At which biaxial strain in the (001) plane would the band gap of ZrHfO4 (P-4m2) come to 3.965 eV, within 0.020 eV? This was determined by PBE calculations in CP2K 2026.2. Only the settings -1.6, -0.8, 0, +0.8 and +1.6 % were available for the runs.

The first run, at 0 %, gave 4.267 eV. Being too high, the first result alone did not indicate which way to move. A second run at +1.6 % gave 3.954 eV. This met the tolerance, and no further runs were needed. In total, two runs were made. By interpolation, 3.965 eV exactly would lie at about +1.544 %.